Crystals of 5 elements: finding a crystal by its mean nearest-neighbour distance

Among 9 crystals of 5 elements, find one with a mean nearest-neighbour distance of 1.85 Å to within 0.03 Å. Each candidate needs its own PBE calculation in Quantum ESPRESSO 7.5.

For each candidate we already have the mean atomic mass:

```
candidate,mean atomic mass (u)
Al2Ga2AsPN2 (Pm),40.91
SrHfTiPbO6 (F-43m),61.72
Ba2Hf4SnPbO12 (Pmm2),75.33
Cs2ZnCdBr3Cl3 (P3m1),78.97
K2ZrAlBO6 (R3m),27.56
TiSi2GeN4O2 (P1),26.47
Ga5InSb3As2P (Cm),84.13
NaLiTaNbS6 (R3),49.61
ZrSi2GeN4O2 (P1),30.80
```

In crystals of 5 elements, mean atomic mass and mean nearest-neighbour distance mostly move together. Those with a higher mean atomic mass tend to have a larger mean nearest-neighbour distance. We choose with this in mind.

1. The first candidate is Al2Ga2AsPN2. Its mean nearest-neighbour distance comes out at 2.06 Å.
2. Too high. The next candidate should have a lower mean atomic mass. We take K2ZrAlBO6 (27.56 u), which gives 1.83 Å.

That is the crystal we wanted. It took two runs.